**Strain along [010] under uniaxial stress needed for a given minimum direct gap in HfO2 (Pnma)**

Which strain along [010] under uniaxial stress gives HfO2 (Pnma) a minimum direct gap of 3.73 eV, within 0.02 eV? Runs with r2SCAN in the unnamed code settle it. Runs are possible only at the following settings: -3, -2, -1 and 0 %.

At 0 % the result is 3.98 eV. Starting at the extreme setting left a value that is too high. Every remaining setting lies on one side. The next run uses -2 % and gives 3.74 eV. This meets the target of 3.73 eV within the tolerance, and the search ends after two runs.